**Finding the share of Ge replaced by Si that gives LiAlGe (half-Heusler) the wanted Debye temperature**

We look for the share of Ge replaced by Si at which LiAlGe (half-Heusler) has a Debye temperature of 638 K, within 9 K, and run PET-OMAD-S calculations in UPET 0.3.1 to find it. We pick the answer from 0, 25, 50, 75 and 100 %, because those are the only settings we can run.

The first run, at 75 %, gives 582 K. This is too low, and one run does not show which way to go, so we try 100 % next. It gives 641 K. That is close enough to the target of 638 K, and the search ends.